**Matching a desired elastic constant C44 within crystals that contain tantalum**

The question is which of 15 crystals that contain tantalum has an elastic constant C44 of 174 GPa, within 5 GPa. Candidates were calculated one after another with PET-OMat-S using UPET. The formation energy of each candidate, as known from earlier calculations, is listed in the following table.

```
candidate	structure	formation energy (eV/atom)
Ta2AlC	R3m	-0.55
TiTaCo6	P-6m2	-0.25
HfTaNb2N4	P-6m2	-1.25
ScTaPd2Si2	R3m	-0.56
Ta2WN3	P-6	-0.82
TaIrRuGe	P4mm	-0.34
TaW6Mo	R-3m	-0.06
YTaBe2Si2	P-3m1	-0.52
TaCuRhRu	P4mm	-0.28
Ta2AgSb3	P-4m2	0.07
TaNbCo6	P4/mmm	-0.20
TaWMoP3	P3m1	-0.66
TiTaVC3	P3m1	-0.68
TaAl2Cu	I4/mmm	-0.03
TiTaAl10	P312	-0.18
```

In the search, use was made of the tendency, seen in earlier results for crystals that contain tantalum, of a higher formation energy to go mostly with a lower elastic constant C44.

1. A value of 127 GPa was obtained for the first candidate, Ta2AlC.
2. This result is too low, so a candidate with a lower formation energy was taken next: Ta2WN3, with a formation energy of -0.82 eV/atom. It gave 175 GPa.

With this, the sought crystal was found after two runs in total.